## Finding the strain along [001] under uniaxial stress that gives Cu2ZnSnS4 (I-42m) its desired uniaxial stress

The aim here is to find the strain along [001] under uniaxial stress at which Cu2ZnSnS4 (I-42m) attains a uniaxial stress of −0.69 GPa, to within 0.08 GPa. The answer comes from calculations with revPBE+D3(BJ), run in VASP 6.6.1. Calculations are available only at the following settings: -1.6, -0.8, +0.8 and +1.6 %.

An initial run is made at +0.8 %, and it gives 0.40 GPa. It is well established that more stretching needs more tensile stress. As the current result was too high, the setting −0.8 % was the sensible next choice, and it returned −0.35 GPa.

Drawing a straight line through the last two points places the target near −1.53 %. The run is made at −1.6 %, the nearest possible setting, and returns −0.71 GPa. With this result inside the tolerance, the search is complete after three runs.

The runs described above are gathered here in a single table, arranged in the order of their execution.

\begin{tabular}{lr}
\hline
strain (\%) & uniaxial stress (GPa) \\
\hline
0.8 & 0.40 \\
-0.8 & -0.35 \\
-1.6 & -0.71 \\
\hline
\end{tabular}